Controlling the in-plane stress of MoSe2 (P6_3/mmc) with the biaxial strain in the (0001) plane

The question here is at which biaxial strain in the (0001) plane the in-plane stress of MoSe2 (P6_3/mmc) comes to 4.55 GPa, to within 0.50 GPa. Calculations with LDA in Quantum ESPRESSO are used to find it. We are restricted here to a fixed set of settings, namely -2, -1, +1 and +2 %.

At −2 %, the first calculation yields −5.07 GPa. We know that more stretching needs more tensile stress. With the current value too low, this points to +1 % as the next setting, and the run there gives 2.27 GPa. A straight line through the last two runs reaches the target at about +1.9 %. The nearest setting available is +2 %, which gives 4.39 GPa. This value is close enough to the target, so the search is finished.